# Screening crystals that contain chromium by maximum atomic spin moment

Using PBEsol in Quantum ESPRESSO, I calculate the maximum atomic spin moment of one candidate at a time until one of 11 crystals that contain chromium reaches 2.19 μB, within 0.05 μB. Earlier calculations give the volume per atom of each candidate, listed in the table below.

```
candidate,structure,volume per atom (Å³)
TaCrC2,P4/mmm,9.999
NbCrN2,P4/mmm,9.664
ZrHfCrN3,I4mm,10.860
CrCoTeSe,P3m1,17.711
MnCr3Se4,P2/m,17.313
Cr6Sb5P,R32,18.107
CrAl2FeGe2,P-4m2,14.499
Nb2Cr3WN6,Cmmm,9.557
CrWCN,I-4m2,9.378
CrPtO2,C2/m,10.728
KCrS2,R-3m,19.586
```

I choose the next candidate using a trend from earlier results: in crystals that contain chromium, a larger volume per atom mostly comes with a larger maximum atomic spin moment.

1. For TaCrC2, the first crystal I calculate, the result is 1.80 μB.
2. That is too low, so I turn to a crystal with a larger volume per atom: ZrHfCrN3, whose volume per atom is 10.860 Å³. It gives 2.29 μB.
3. The linear estimate from the last two results is a volume per atom of about 10.684 Å³. Among the remaining crystals, CrPtO2 with 10.728 Å³ is nearest, and its result is 2.17 μB.

That matches the target of 2.19 μB, and I stop after three runs.